We search 9 crystals of space group R3 that contain oxygen for one with a band gap of 2.368 eV (to within 0.100 eV), calculating candidates one by one with LDA in VASP 6.6.1.

The table below lists the volume per atom for every candidate, taken from earlier calculations.

| candidate | volume per atom (Å³) |
|---|---|
| Ag2BiPO6 | 12.13 |
| LaSc2AlO6 | 11.57 |
| SrSc2TiO6 | 11.84 |
| LiTaNbAgO6 | 11.07 |
| Ag2BiAsO6 | 12.71 |
| LuGaIn2O6 | 11.71 |
| NaLiTaVO6 | 10.24 |
| LiHfTiBiO6 | 11.76 |
| Ag2BiSbO6 | 13.40 |

Among crystals of space group R3 that contain oxygen, a larger volume per atom has mostly gone with a smaller band gap in earlier results. We use this to pick candidates.

Starting with LaSc2AlO6, we obtain a band gap of 4.160 eV. To bring the value down, the search moves to a larger volume per atom and takes Ag2BiAsO6 (12.71 Å³), which gives 0.000 eV. By a linear estimate the target lies at a volume per atom of about 12.06 Å³. Ag2BiPO6 (12.13 Å³) is the nearest candidate left and gives 0.000 eV. The value is too low, and LuGaIn2O6, having a smaller volume per atom of 11.71 Å³, is therefore examined. It gives 2.316 eV. The search ends here, since this crystal is the one that matches 2.368 eV.